### A target formation energy among crystals of space group Pm-3n

Using Quantum ESPRESSO 7.5 and PBE, the formation energy of 9 crystals of space group Pm-3n is calculated one candidate at a time until a value of −0.47 eV/atom within 0.03 eV/atom is found.

The mean nearest-neighbour distance of each candidate is known from earlier calculations and is listed below.

<table>
<tr><th>candidate</th><th>mean nearest-neighbour distance (Å)</th></tr>
<tr><td>V3Si</td><td>2.42</td></tr>
<tr><td>Nb3Si</td><td>2.63</td></tr>
<tr><td>Cr3Si</td><td>2.32</td></tr>
<tr><td>SrPt3O4</td><td>2.15</td></tr>
<tr><td>LaPd3Se4</td><td>2.59</td></tr>
<tr><td>Nb3Al</td><td>2.67</td></tr>
<tr><td>Nb3Ga</td><td>2.67</td></tr>
<tr><td>ReW3</td><td>2.59</td></tr>
<tr><td>Nb3In</td><td>2.74</td></tr>
</table>

Earlier results for crystals of space group Pm-3n show that those with a larger mean nearest-neighbour distance mostly have a higher formation energy. For crystals of space group Pm-3n, this is used to guide the choice.

A value of 0.03 eV/atom is calculated for the first candidate, ReW3. With the result too high, V3Si is calculated next, as its mean nearest-neighbour distance of 2.42 Å is smaller. The value obtained is −0.47 eV/atom. This crystal is therefore the one sought, and the search ends after two runs.